Among 9 crystals of four elements, the aim is to find one whose longitudinal speed of sound equals 5.1 km/s to within 0.2 km/s. Candidates are calculated one after another with PET-OMat-S in UPET 0.3.1. The candidates and their known mean atomic mass are listed in the table below.

```
candidate           mean atomic mass (u)
AlGa2In2As5 (Cm)                      77
Cd3Hg3Te5Se (P3m1)                   138
Al5SbAs3P (R3m)                       51
AlInAuAs3 (Cm)                        94
Al3SbAsP (C222_1)                     51
Co6Pt2SiGe3 (P3m1)                    82
Si4GePbN8 (I-4)                       36
La2AlGaNi8 (P-6m2)                    70
Sc3AlIn2N6 (Cm)                       40
```

Among crystals of four elements, a higher mean atomic mass mostly goes with a smaller value of longitudinal speed of sound, according to earlier results. The search makes use of this.

1. The search starts with Co6Pt2SiGe3, whose longitudinal speed of sound comes out as 4.3 km/s.
2. This result is too low, so the next candidate has a lower mean atomic mass: La2AlGaNi8, with 70 u. It gives 5.0 km/s.

This crystal matches the target 5.1 km/s, so the search stops here after two runs.